Adjusting the share of Ag replaced by Pd to reach a wanted density in Ag (fcc)

Our target is a density of 11.19 g/cm³ for Ag (fcc), with a tolerance of 0.07 g/cm³. The quantity to vary is the share of Ag replaced by Pd. Calculations are done with LDA in GPAW. Runs are possible only at the settings 0, 25, 50, 75 and 100 %.

We begin at 25 %. The result is 11.53 g/cm³. The value exceeds the target. We do not yet know the direction of change, so a second run is made at 75 %. The result is 12.18 g/cm³.

The direction was wrong. We switch to the other side and try 0 %. This gives 11.18 g/cm³. The tolerance is met. The search took three runs.